### Locating a required surface energy among films with (11-20) faces that contain arsenic

With SevenNet-l3i5 in SevenNet, 12 films with (11-20) faces that contain arsenic are calculated one at a time until a surface energy within 0.02 J/m² of 1.00 J/m² is found. The candidates and their mean nearest-neighbour distance, as obtained in earlier calculations, are set out below.

| candidate | crystal structure | film | mean nearest-neighbour distance (Å) |
|---|---|---|---|
| AlInAsP(11-20) | R3m | 4.1 Å | 2.42 |
| Ga2AsP(11-20) | P3m1 | 5.9 Å | 2.37 |
| AlGa2AsP2(11-20) | P3m1 | 5.9 Å | 2.37 |
| AlB2AsP2(11-20) | P3m1 | 6.7 Å | 2.05 |
| Al4AsP3(11-20) | R3m | 5.9 Å | 2.36 |
| CoNiAs2(11-20) | P-3m1 | 9.0 Å | 2.33 |
| Ga4As3P(11-20) | R3m | 8.0 Å | 2.41 |
| GaIn2SbAs2(11-20) | P3m1 | 8.8 Å | 2.60 |
| Al3As2P(11-20) | P3m1 | 4.0 Å | 2.38 |
| AlGa2As2P(11-20) | P3m1 | 10.0 Å | 2.41 |
| SrAl2GaAs(11-20) | P3m1 | 6.4 Å | 2.66 |
| In3SbAsP(11-20) | P3m1 | 4.4 Å | 2.64 |

Earlier results for films with (11-20) faces that contain arsenic show that those with a larger mean nearest-neighbour distance mostly have a lower surface energy. This guides the choice of candidates. Ga4As3P(11-20) is calculated first, giving a surface energy of 0.58 J/m². The result falls short of the target. The next candidate therefore has a smaller mean nearest-neighbour distance: AlB2AsP2(11-20) (2.05 Å), which gives 1.01 J/m². This crystal meets the target of 1.00 J/m², which concludes the search after two runs.